Using UPET 0.3.1 with PET-OMAD-S, we search for the biaxial strain in the (0001) plane at which the density of Ti4AlInC2 (P-6m2) equals 5.489 g/cm³ within 0.020 g/cm³. Calculations are possible at -3, -1.5, 0, +1.5 and +3 %, but not at any setting in between.

The first run, at 0 %, gives 5.247 g/cm³. The current value is too low, and stretching a crystal usually lowers its density. This points towards -3 %, where the result is 5.481 g/cm³. This result is close enough to the target, so no further runs are needed.